### Finding the pressure at which WMo2O9 (P-3m1) reaches a set mean nearest-neighbour distance

Target: a mean nearest-neighbour distance of 1.888 Å, within 0.001 Å, for WMo2O9 (P-3m1). Setting varied: pressure. Method: PET-OMat-S in UPET 0.3.1. No setting other than 0, 2.5, 5 and 7.5 GPa can be run.

The search starts at 0 GPa, which gives 1.910 Å. So far the result is too high. Because pressure usually brings the atoms closer together, the search moves to 5 GPa. The result there is 1.895 Å. By a linear estimate the target lies at about 7.3 GPa. The run at 7.5 GPa, the nearest setting, gives 1.888 Å. That result meets the target of 1.888 Å within the tolerance. The search stops after three runs.